The maximum zone-centre phonon frequency without LO shift of C (diamond) depends on the biaxial strain in the (110) plane. Using PBE in VASP, we search for the setting that brings it to 1276 cm⁻¹, within 1 cm⁻¹. Runs are available at 0, +1, +2 and +3 % and at no other settings.

The first run, at 0 %, gives 1291 cm⁻¹. An initial value above the target, obtained at the limit of the range, left settings on only one side to try. Next was +1 %: 1283 cm⁻¹. The last two runs suggest, by a linear estimate, a setting of about +1.9 %. The closest one available is +2 %, and it yields 1276 cm⁻¹. This agrees with the target of 1276 cm⁻¹ within the tolerance, which concludes the search after three runs.